We look for the biaxial strain in the (001) plane at which BP (zinc blende) has a birefringence of -0.0570, within 0.0100. The runs use PBEsol in ABINIT. We can only run the calculations at -3, -1.5, 0, +1.5 and +3 %.

The first run, at 0 %, gives 0.0000.

The value is too high, but the direction is not yet known. A second run at +1.5 % gives -0.0556. This is within the tolerance, so the search ends.